The pressure that gives SrGeO3 (cubic perovskite) a chosen minimum direct gap

At which pressure does the minimum direct gap of SrGeO3 (cubic perovskite) reach 0.92 eV? A deviation of 0.04 eV is allowed. The runs use WC in FLEUR MaX-R8.1. These calculations used fixed structures. They had been relaxed earlier with r2SCAN. The settings at which a calculation may be performed are restricted to 0, 5, 10 and 15 GPa.

The search begins at 5 GPa. There the value is 1.23 eV.

The value is above the target. The direction is not yet known. A second run at 0 GPa gives 0.92 eV.

The target is met within the tolerance. That ends the search after two runs.